**Looking for the right formation energy among crystals that contain molybdenum**

We are looking for a crystal with a formation energy of 0.42 eV/atom, within 0.09 eV/atom, among 11 crystals that contain molybdenum. The formation energy of each candidate is calculated with PBEsol in CP2K 2026.2, one by one.

Previous calculations provide a starting point: the mean nearest-neighbour distance of each candidate, shown here.

| candidate | structure | mean nearest-neighbour distance (Å) |
|---|---|---|
| NbMo | CsCl type | 2.78 |
| Ti2MoN3 | I4/mmm | 2.10 |
| RuMo | WC type | 2.72 |
| MoSnSe4 | Imma | 2.58 |
| HfNbW2Mo4 | P4/mmm | 2.75 |
| AgMo3 | P2/m | 2.65 |
| WMo2O9 | P-3m1 | 1.90 |
| Ta2ReMoP4 | Pmm2 | 2.46 |
| NbMo3 | Cu3Au type | 2.85 |
| YPt2Mo | Amm2 | 2.76 |
| Ca2ZnMoO6 | I4/m | 2.03 |

For crystals that contain molybdenum, earlier results show that mean nearest-neighbour distance and formation energy tend to rise together: a larger mean nearest-neighbour distance mostly means a higher formation energy. We use this to pick the next candidate. Our first calculation, for MoSnSe4, gives −0.31 eV/atom. Since the value falls short, we look for a larger mean nearest-neighbour distance and choose NbMo3, with 2.85 Å. Its result is 0.46 eV/atom. That settles it: this crystal is the one we were after.